### Biaxial strain in the (0001) plane needed for a chosen minimum direct gap in GaN (wurtzite)

The question is which biaxial strain in the (0001) plane gives GaN (wurtzite) a minimum direct gap of 1.724 eV, within 0.010 eV. It was answered by calculations with LDA in PySCF. Be aware that the structures were not relaxed with the same method. The relaxation was done earlier with PBEsol. Calculations are available only at the following settings: -1.5, -0.75, 0, +0.75 and +1.5 %.

The search begins at -1.5 %, which gives 1.944 eV. The first run sat at one end of the available settings and its value came out too high. That leaves only the settings on one side, so the next run uses 0 %, which gives 1.891 eV. The last step went the right way but not far enough, so the next run is at +1.5 %, further on. It gives 1.728 eV. That meets the target within the tolerance, which ends the search after three runs.